Goal: an elastic constant C11 of 378.84 GPa, to within 10.00 GPa. The candidates are 13 crystals that contain aluminium. SevenNet-0+D3(BJ) calculations in SevenNet are run for one at a time. Each candidate has a known mean nearest-neighbour distance. These values come from earlier calculations and are listed below.

```json
[
  {"candidate": "Al3SbAs2", "structure": "P3m1", "mean nearest-neighbour distance (Å)": 2.4899},
  {"candidate": "Al4TeSeS2", "structure": "P3m1", "mean nearest-neighbour distance (Å)": 2.4282},
  {"candidate": "AlGa3In2N6", "structure": "P3m1", "mean nearest-neighbour distance (Å)": 1.9645},
  {"candidate": "Al2SeS", "structure": "P-6m2", "mean nearest-neighbour distance (Å)": 2.3737},
  {"candidate": "Al4BiSb3", "structure": "P-4m2", "mean nearest-neighbour distance (Å)": 2.6751},
  {"candidate": "AlGa4As4P", "structure": "R3m", "mean nearest-neighbour distance (Å)": 2.4225},
  {"candidate": "YScAl2O6", "structure": "P-3m1", "mean nearest-neighbour distance (Å)": 1.9247},
  {"candidate": "Al4Se3S", "structure": "P3m1", "mean nearest-neighbour distance (Å)": 2.4098},
  {"candidate": "SrLi3AlTe4", "structure": "P-43m", "mean nearest-neighbour distance (Å)": 2.7489},
  {"candidate": "LaYAl2O6", "structure": "P-3m1", "mean nearest-neighbour distance (Å)": 1.9515},
  {"candidate": "Sc4AlN5", "structure": "R-3m", "mean nearest-neighbour distance (Å)": 2.1820},
  {"candidate": "Al3InO6", "structure": "R3", "mean nearest-neighbour distance (Å)": 1.8985},
  {"candidate": "Al4TeSeS2", "structure": "R3m", "mean nearest-neighbour distance (Å)": 2.4285}
]
```

The choice is guided by earlier results. In crystals that contain aluminium, a larger mean nearest-neighbour distance mostly comes with a lower elastic constant C11. We start with YScAl2O6. The result is 264.38 GPa. That is too low. So a crystal with a smaller mean nearest-neighbour distance comes next: Al3InO6, whose mean nearest-neighbour distance is 1.8985 Å. It gives 373.77 GPa. Close enough. This is the crystal with a result near 378.84 GPa, and no more candidates are needed.